We ask at which biaxial strain in the (0001) plane the band gap of TiSiC2 (R3m) reaches 1.310 eV, within 0.005 eV. We answer this with optB88-vdW calculations in SIESTA. Calculations are available only at -2, -1, 0, +1 and +2 %.

Our first run uses 0 % and returns 1.287 eV. The result lies below the target. A second run at +2 % is needed to find the direction. It yields 1.341 eV. A linear estimate from the last two runs points to about +0.9 %. We run the closest available setting, +1 %. This yields 1.309 eV. The target, 1.310 eV, is thus met within the tolerance. In total the search took three runs.